The question addressed was which of 11 crystals of four elements attains a net spin moment per atom of 0.377 μB, within 0.070 μB. The net spin moment per atom was calculated successively for single candidates, using PBEsol with VASP.

The candidates are listed below together with their mean nearest-neighbour distance, taken from earlier calculations.

```
candidate           mean nearest-neighbour distance (Å)
Mn6TeSe4S (P3m1)                                 2.4896
Ba2TaFeO6 (Fm-3m)                                2.1772
Co6Pt2SiGe3 (P3m1)                               2.3617
Mn3HgTe3S (P3m1)                                 2.5889
ZrHfV2S8 (P1)                                    2.3932
Ti2Cr2CN3 (Cmmm)                                 2.0086
MnIn2CdCl6 (R3)                                  2.6068
MnFe2Co4Ni5 (Pmmm)                               2.4495
MnFe2Co3P3 (Amm2)                                2.1980
HfTi2RuO8 (C2/m)                                 1.9655
TiNbSn2O6 (P4/mmm)                               2.1157
```

In earlier results for crystals of four elements, candidates with a larger mean nearest-neighbour distance mostly showed a larger net spin moment per atom as well. The search is directed accordingly. The search was started with MnFe2Co3P3. Its net spin moment per atom was found to be 0.790 μB. A result above the target was obtained, so Ti2Cr2CN3 was selected, having a smaller mean nearest-neighbour distance of 2.0086 Å. The calculation gave 0.352 μB. This crystal meets the tolerance and is recorded as the result of the search, which required two runs.